In this exercise we search among 10 crystals that contain tin for one whose bulk modulus is 142 GPa within 7 GPa. Each candidate is calculated in turn with PET-OMat-S in UPET.

The table below lists, for each candidate, the volume per atom obtained in earlier calculations.

```
candidate   structure  volume per atom (Å³)
GeSn2Te2Se       P3m1                 30.03
Si7Ge3SnC          Cm                 20.30
Th2Sn3Bi3        R-3m                 29.10
Hf5SnN6          C2/m                 12.38
Si3Ge4Sn2C         Cm                 21.66
CsRbSn2Br6     P4/mmm                 40.84
Si5GeSn2         Cmm2                 24.24
Si5GeSnC3          Cm                 15.08
Si2Ge3SnN8       Imm2                 10.16
SiGe8SnC2          Cm                 20.14
```

Earlier results for crystals that contain tin show that volume per atom and bulk modulus mostly move in opposite directions, so that a larger volume per atom tends to go with a smaller value of bulk modulus. We use this to guide the choice among the candidates. Beginning with Th2Sn3Bi3, we find 61 GPa. The value lies below the target, so the next candidate should have a smaller volume per atom. We take Si7Ge3SnC, with 20.30 Å³, and obtain 78 GPa. Since the result is too low, we choose Hf5SnN6, whose volume per atom of 12.38 Å³ is smaller. The calculation gives 212 GPa. The straight line through the two latest results meets the target at a volume per atom of about 16.52 Å³. Among the remaining crystals Si5GeSnC3, with 15.08 Å³, is closest, and its result is 87 GPa. We now check whether any candidate remains worth computing. The results collected so far, interpreted through the rule that guided the search, indicate that the wanted crystal has a volume per atom between 12.38 Å³ and 15.08 Å³. Among the untried candidates there is none with a volume per atom in that range, so the search for 142 GPa ends here after four runs. The closest value we reached was 87 GPa, belonging to Si5GeSnC3.